Which share of Al replaced by Ga gives Al3InO6 (R3) the formation energy we want

Goal: find the share of Al replaced by Ga at which the formation energy of Al3InO6 (R3) is -2.44 eV/atom, give or take 0.04 eV/atom. The calculations are done with PBEsol in VASP. Only a fixed set of settings is available for runs, namely 0, 33.3, 66.7 and 100 %.

We start at 100 % and get -1.86 eV/atom.

The first run already used the setting at one end of the range, and the result came out too high. That leaves only the settings on one side, so the next run uses 33.3 %, which gives -2.43 eV/atom.

This falls inside the tolerance, so the search is finished.